## A search among crystals of space group P31m that contain nitrogen for a prescribed estimated Vickers hardness

This search examines 8 crystals of space group P31m that contain nitrogen for an estimated Vickers hardness of 39.2 GPa, with a tolerance of 1.0 GPa. Each candidate is calculated individually with GFN1-xTB, using tblite 0.8.0.

The bulk modulus of each candidate is known from earlier calculations and is listed below.

| candidate | bulk modulus (GPa) |
|---|---|
| Al6As3P2N | 70.7 |
| In6As3P2N | 58.8 |
| B6P5N | 186.8 |
| B6PN5 | 320.5 |
| B6AsN5 | 312.2 |
| B6As2PN3 | 218.3 |
| In6P5N | 66.7 |
| B6AsP2N3 | 210.9 |

In earlier results for crystals of space group P31m that contain nitrogen, the crystals with a higher bulk modulus mostly also have a higher estimated Vickers hardness. The search makes use of this.

The search begins with In6P5N, which gives 3.8 GPa. The value is below the target. A higher bulk modulus is therefore sought, and B6AsN5 (312.2 GPa) is calculated next, giving 39.4 GPa. This result matches the target within the tolerance, so the crystal is the one being looked for. The search required two runs.